At which share of Sn replaced by Pb does the lattice parameter a of ThCoSn (P-62m) reach 7.50 Å, within 0.01 Å? To answer this I ran calculations with r2SCAN in VASP. Please keep in mind that the runs are restricted to 0, 33.3, 66.7 and 100 %.

I began at 66.7 %, which gave 7.45 Å. Since the value was too low and the direction was not yet known, I made a second run at 33.3 %, obtaining 7.38 Å. The last two runs, joined by a straight line, suggest about 91 %. At 100 %, the nearest setting available, the result was 7.50 Å. With this result the target is met within the tolerance, after three runs.